Among 15 crystals that contain silicon, we look for one with a minimum direct gap of 3.02 eV, within 0.20 eV. Each candidate is calculated in turn, using revTPSS in VASP. As a guide, the following table lists the mean atomic mass of each candidate, which is known beforehand.

```
candidate              mean atomic mass (u)
Mg2SiO4 (spinel)                         20
SiSn (wurtzite)                          73
SiSn (P3m1)                              73
Si11Ge3 (R3m)                            38
TiPtSi (half-Heusler)                    90
Si3Ge (P3m1)                             39
SiGe (P6_3mc)                            50
SiGe4 (I-4m2)                            64
SiC (R3m)                                20
SiO2 (P4_12_12)                          20
TiSi3Ge4 (P-43m)                         53
SiGeO4 (Cmmm)                            27
HfSi2GeO8 (Pmmm)                         36
SiO2 (R32)                               20
SiC (zinc blende)                        20
```

Earlier results for crystals that contain silicon show that those with a higher mean atomic mass mostly have a smaller minimum direct gap. This guides the choice of the next candidate.

We calculate SiGe4 first and obtain 0.32 eV. That is too low, so next we take a crystal with a lower mean atomic mass: HfSi2GeO8, whose mean atomic mass is 36 u. It gives 1.80 eV. To bring the value up, we pick Mg2SiO4, whose mean atomic mass of 20 u is lower. This yields 4.99 eV. Fitting a straight line to the last two results gives a mean atomic mass of about 30 u for the target. The best match left is SiGeO4, with 27 u, and it gives 2.92 eV. That matches 3.02 eV within the tolerance, so this crystal is the one sought, found after four runs.